My aim was a crystal with a band gap of 3.22 eV, within 0.10 eV, chosen from 13 crystals that contain magnesium. I calculated each candidate's band gap in turn with PBE+D3 in GPAW. Before these calculations, I had relaxed the crystal structures with PBE.

The table gives the mean atomic mass of each candidate, which I knew beforehand:

```
candidate           mean atomic mass (u)
Mg4TeSeS2 (P3m1)                      46
MgS (wurtzite)                        28
MgGeO3 (C2/c)                         29
Mg2Zn3CdO6 (P3m1)                     38
MgZnS2 (Pmc2_1)                       38
MgZn2CdO4 (Pm)                        41
Mg2SiGeO6 (Cm)                        25
MgZn7S8 (P3m1)                        46
MgZnGe2O6 (C2/c)                      33
MgZnCdHgTe4 (I-4)                    114
MgZnCdO3 (Cmc2_1)                     42
MgZnCd2Se4 (Pc)                       79
BaSrMg4Bi4 (P-3m1)                   116
```

In earlier results for crystals that contain magnesium, a higher mean atomic mass is mostly paired with a smaller band gap. I used that pattern to decide which candidate to try.

The first candidate is MgZnCdHgTe4, and its band gap comes out as 0.72 eV.

Since the value is too low, I chose MgZnGe2O6, with a mean atomic mass of 33 u, which is lower. The result is 2.34 eV.

That is too low, so next comes a crystal with a lower mean atomic mass: Mg2SiGeO6, with 25 u. It gives 3.21 eV.

That value is what I was looking for, so the search ends with this crystal.